Locating the biaxial strain in the (001) plane that yields a desired in-plane stress for GaNi2Bi (Pmn2_1)

For GaNi2Bi (Pmn2_1), we vary the biaxial strain in the (001) plane until the in-plane stress matches 1.51 GPa to within 0.10 GPa, calculated with MACE-MPA-0 in MACE. Calculations are available only at -1.6, -0.8, +0.8 and +1.6 %.

A first calculation at +0.8 % returns 0.71 GPa.

+1.6 % is chosen next because the value is too low and more stretching needs more tensile stress. This run gives 1.46 GPa. The search is complete after two runs, since this value matches the target within the tolerance.